At which biaxial strain in the (001) plane does the volume per atom of ZnGa4CdO8 (C2/m) come to 11.20 Å³, within 0.01 Å³? I tried to answer this with SevenNet-0 calculations in SevenNet. I could only run the calculations at -1, -0.5, 0, +0.5 and +1 %, so the answer has to come from those settings.

My first run, at 0 %, gives 11.32 Å³. So far the value was too high. It is well established that stretching a crystal usually gives it more volume, so the next setting to try was -0.5 %, and it gave 11.26 Å³. The linear estimate from the last two runs is about -1.00 %. The nearest setting I can use is -1 %, which gives 11.19 Å³. Since this is within the tolerance, there was no need for another run.